Among 9 films that contain silicon, we look for one with a surface energy of 2.72 J/m², within 0.07 J/m². We calculate candidates one by one with PBEsol in GPAW 26.7.0. We already know the mean nearest-neighbour distance of each candidate from previous calculations. The values are as follows.

```
candidate          crystal structure    film  mean nearest-neighbour distance (Å)
SrScSi4(100)                   I-4m2   8.4 Å                                2.521
HfSi(100)                       Pnma  10.2 Å                                2.543
Ti2Pt2SiGe(11-20)                R3m   8.3 Å                                2.475
MnCo2Si(110)                 Heusler   5.9 Å                                2.358
HfTa2Si4Ge2(001)                C222  13.4 Å                                2.610
NbSi2(0001)                   P6_222   6.6 Å                                2.582
Si2Ge2SnC(010)                  Imm2   5.8 Å                                2.234
TiSiGe(001)                     C2/c   8.6 Å                                2.532
HfTiSi2(100)                  Pmn2_1   7.4 Å                                2.483
```

For films that contain silicon, earlier results link a larger mean nearest-neighbour distance to a higher surface energy in most cases. We let this steer the search. We begin the search with HfTiSi2(100) and obtain 2.13 J/m². We need a higher value, so we choose NbSi2(0001), with a larger mean nearest-neighbour distance of 2.582 Å. Its result is 2.51 J/m². The result falls short, so we pick HfTa2Si4Ge2(001), whose mean nearest-neighbour distance is larger at 2.610 Å. We obtain 2.68 J/m². HfTa2Si4Ge2(001) gives 2.68 J/m², which meets the target of 2.72 J/m².